Goal: the biaxial strain in its plane where MoSeS (single layer)'s band gap comes to 0.953 eV, within 0.030 eV. Calculations are done with rSCAN in GPAW 26.7.0. The choice of setting is limited to 0, +1, +2 and +3 %.

Start at 0 %. The result is 1.568 eV. Run one used an end setting and came out too high. That leaves settings on one side only. Next is +1 %, which gives 1.348 eV. A linear estimate from the last two runs gives about +2.8 %. The closest setting we can use is +3 %. The result is 0.946 eV. The result is close enough to 0.953 eV. The search ends after three runs.